The lattice thermal conductivity at 300 K of FeAs2 (Pnnm) as a function of the strain along [100] under uniaxial stress

We look for the strain along [100] under uniaxial stress that brings the lattice thermal conductivity at 300 K of FeAs2 (Pnnm) to 39.5 W/(m K), with a tolerance of 0.5 W/(m K). The calculations use PET-MAD-S 1.6 as implemented in UPET. The calculations are limited to a fixed set of settings, namely -3, -1.5, 0, +1.5 and +3 %.

The search begins at 0 %, with a result of 36.6 W/(m K). The result lies below the target. To learn which way to go, we add a run at −3 %, which gives 42.1 W/(m K). A straight line through the last two runs reaches the target at about −1.6 %. The nearest available setting is −1.5 %, which gives 39.5 W/(m K). This meets the tolerance, and the search ends here, having taken three runs in total.